## Finding the pressure that sets the density of HgPb2Se3 (P-3m1)

Calculations with PBE in GPAW 26.7.0 are used to locate the pressure at which the density of HgPb2Se3 (P-3m1) equals 8.668 g/cm³ to within 0.040 g/cm³. Runs are available only at 0, 1.5, 3 and 6 GPa.

We begin at 0 GPa and obtain 8.424 g/cm³.

The last result is too low. Given that pressure raises the density, the search continues with 3 GPa. The result there is 8.884 g/cm³.

A linear estimate from the last two runs puts the target near 1.6 GPa. The closest setting available is 1.5 GPa, and it yields 8.665 g/cm³.

The result matches the target of 8.668 g/cm³ within the tolerance, so the search stops after three runs.